Among 13 crystals that contain carbon, which reaches a formation energy of 0.2341 eV/atom to within 0.0400 eV/atom? Calculations with GPAW at the PBEsol+D3(BJ) level, one crystal at a time, decide it. From earlier calculations, the candidates have the following mean nearest-neighbour distances:

```
candidate     structure  mean nearest-neighbour distance (Å)
GeC                P3m1                               1.9713
GeC            wurtzite                               1.9697
GeSnC2            P-4m2                               2.0367
GeC           rock salt                               2.1534
GeC              P6_3mc                               1.9709
LiTlC      half-Heusler                               2.3584
GeC           NiAs type                               2.1717
GeC             WC type                               2.2093
Ga4C              P-43m                               2.0391
LiInC      half-Heusler                               2.2942
Si3SnC2            P321                               1.8983
LiGaC      half-Heusler                               2.1381
Ga4C              Pm-3m                               2.3110
```

The choice is guided by earlier results for crystals that contain carbon: where the mean nearest-neighbour distance is larger, the formation energy is mostly higher.

Starting with GeC (P3m1), the formation energy comes out as 0.3426 eV/atom. Too high. Next is GeC (wurtzite), with the smaller mean nearest-neighbour distance of 1.9697 Å, giving 0.3450 eV/atom. With GeC (wurtzite), the value went the wrong way, which shows that the mean nearest-neighbour distance is not the only factor. We go on. Since the value is too high, we pick Si3SnC2 with its smaller mean nearest-neighbour distance (1.8983 Å) and obtain 0.2472 eV/atom. The result is within tolerance, so this is the crystal sought, and the search ends after three runs.